Sought is the biaxial strain in the (001) plane at which CuWO4 (P-1) has a volume per atom of 11.23 Å³, within 0.03 Å³. Calculations with PBEsol in VASP are used. The settings available for runs are limited to -1.2, 0, +1.2 and +2.4 %.

The first run, at 0 %, gives 11.04 Å³. It is known that stretching a crystal usually gives it more volume. With the current value too low, +1.2 % was therefore chosen next, and 11.17 Å³ was obtained.

Continuing in the same direction, a run at +2.4 % gives 11.31 Å³. The search ends without a match. The results for +1.2 % and +2.4 %, which are adjacent settings, bracket 11.23 Å³, yet both fall outside the tolerance. +1.2 % comes closest, at 11.17 Å³. Linear interpolation places the target at roughly +1.7 %.